This section finds the biaxial strain in the (0001) plane at which BaLiAs (P-6m2) has a maximum zone-centre phonon frequency without LO shift of 322.58 cm⁻¹, within 3.00 cm⁻¹. The runs use PBE in VASP 6.6.1. Runs are available only at -2.4, -1.2, 0, +1.2 and +2.4 %.

A first run is made at 0 %. The result is 338.96 cm⁻¹. This is too high. One run does not show which way to go. So a second run is made at +1.2 %. It gives 323.17 cm⁻¹. The result is close enough to the target. The search took two runs.